Question: at which biaxial strain in the (0001) plane does the mean nearest-neighbour distance of MgZnO2 (P-6m2) reach 2.05 Å, within 0.01 Å? The answer is obtained from PBEsol calculations in VASP. Calculations are available only at -2, -1, 0, +1 and +2 %.

Starting at 0 %, the value obtained is 2.01 Å. It is known that stretching a crystal usually moves its atoms apart. As the value so far is too low, the search continued with +1 %. The result was 2.03 Å. A straight line through the last two runs reaches the target at about +2.0 %. The nearest available setting is +2 %, which gives 2.05 Å. This meets the target within the tolerance. No further runs were made.